Among 14 crystals of three elements, I'm looking for one whose minimum direct gap comes to 3.379 eV, within 0.200 eV. Method: rSCAN in VASP 6.6.1, one candidate per run. Before these calculations, the structures had been relaxed with PBEsol. Known mean atomic mass for all candidates:

| candidate | structure | mean atomic mass (u) |
|---|---|---|
| RbC2N3 | Pbcm | 25 |
| Hf3TiO8 | P-43m | 59 |
| CsPbI3 | Pnma | 144 |
| ScInN2 | R-3m | 47 |
| Tl2SnSe3 | P-1 | 127 |
| Sn2CO2 | I-4m2 | 56 |
| HfGeO4 | Cmmm | 53 |
| In3SbO6 | R3 | 56 |
| Si7PbC8 | R3m | 31 |
| Mg2SeS | R3m | 40 |
| SnPb6Se7 | R-3 | 137 |
| AlGa3O6 | R3 | 33 |
| HfTiO4 | C2/m | 48 |
| Si2GeSn | R3m | 62 |

Earlier results for crystals of three elements show that those with a higher mean atomic mass mostly have a smaller minimum direct gap. That guides which candidate to try.

First candidate: ScInN2. Its minimum direct gap comes out at 3.086 eV. The result is below the target, so the next candidate should have a lower mean atomic mass. Mg2SeS has 40 u and comes out at 3.343 eV. This crystal fits the target of 3.379 eV. The search ends here.